Which of 11 crystals that contain phosphorus has a Debye temperature of 141.3 K, within 10.0 K? The Debye temperature is calculated with PET-OMAD-S in UPET, one candidate at a time. For each candidate, the mean atomic mass is already available:

| candidate | mean atomic mass (u) |
|---|---|
| YAg2PS4 (C2/m) | 58.0 |
| Ga3InAsP3 (P3m1) | 61.5 |
| LiHgP (half-Heusler) | 79.5 |
| GaB4P5 (Cm) | 26.8 |
| Al5As2PN2 (R3m) | 34.4 |
| Al2AsP (P3m1) | 40.0 |
| Al4GaP5 (R3m) | 33.3 |
| Cd2SiGeAsP3 (P1) | 61.7 |
| ZnInPTe (R3m) | 84.7 |
| AlGa2InP4 (P-4m2) | 50.6 |
| Ag6BiPS6 (R3) | 77.1 |

Among crystals that contain phosphorus, a higher mean atomic mass has mostly gone with a lower Debye temperature in earlier results, and the search uses this as a guide.

The search starts with YAg2PS4, which gives 268.0 K. Since the value lies above the target, Ag6BiPS6 is chosen next for its higher mean atomic mass of 77.1 u. It yields 138.4 K. The result lies within the tolerance, so this crystal is the one sought. The search took two runs.